Selecting from crystals that contain lithium by effective hole mass

Among 15 crystals that contain lithium, we look for an effective hole mass of 1.6 mₑ, allowing 0.1 mₑ. Candidates are calculated one after another with LDA in VASP 6.6.1. The crystal structures were relaxed beforehand with PBEsol.

From earlier calculations, the candidates have the following values of band gap.

| candidate | band gap (eV) |
|---|---|
| Li2CdSnS4 (Pmn2_1) | 1.8 |
| KLi3Nb4O12 (R3) | 3.0 |
| K3LiNb4O12 (R3m) | 2.2 |
| Li8TeS3 (Pm-3m) | 2.3 |
| Li4TaNb3O12 (R3) | 3.4 |
| LiNbCl6 (R-3) | 2.0 |
| LiScS2 (R-3m) | 1.3 |
| KNaLi2Te2 (Pccm) | 2.2 |
| NaLiTaNbO6 (R3) | 3.1 |
| KNaLi2Te2 (Pmma) | 1.9 |
| Li8Te3S (Pm-3m) | 2.2 |
| NaLiTe (P4/nmm) | 2.2 |
| Li2TaNbO6 (Amm2) | 3.3 |
| LiNbO3 (R-3c) | 2.5 |
| Li2TaNbO6 (R-3) | 2.8 |

We are guided by a trend from earlier results for crystals that contain lithium: a larger band gap mostly comes with a larger effective hole mass. Our first calculation, for NaLiTe, yields 0.4 mₑ. The value is too low, and NaLiTaNbO6, having a larger band gap of 3.1 eV, is therefore examined. It gives 2.3 mₑ. Drawing a straight line through the latest two results gives a band gap of about 2.8 eV. We calculate Li2TaNbO6 (R-3) (2.8 eV) and obtain 1.6 mₑ. This is the crystal we were after, which completes the search.